## Biaxial strain in the (001) plane as a means of setting the density of TaN (I4_1md)

This page records a search for the biaxial strain in the (001) plane that brings the density of TaN (I4_1md) to 15.461 g/cm³ (tolerance 0.050 g/cm³), using r2SCAN as implemented in VASP 6.6.1. Calculations are available only at -2, -1, 0, +1 and +2 %.

At 0 %, the initial calculation yields 14.956 g/cm³.

The result up to this point is too low. Given that stretching a crystal usually lowers its density, the setting -2 % is taken next, and it gives 15.429 g/cm³.

As this lies within the tolerance around the target value, 15.461 g/cm³, the search stops here after two runs.